Calculations with MACE-MPA-0, performed in MACE, were used to establish at which strain along [010] under uniaxial stress the volume per atom of Ni4SiGe (Pmmn) came to 11.37 Å³ within a tolerance of 0.01 Å³. Only the settings -1.6, -0.8, 0, +0.8 and +1.6 % were accessible to the calculations.

Starting at 0 %, the calculation gave a value of 11.42 Å³. The current value was too high, and because stretching a crystal usually gives it more volume, the search turned to the side this implied. At -0.8 % the result was 11.37 Å³. The target was reached at -0.8 %, with a value of 11.37 Å³. The search had taken two runs.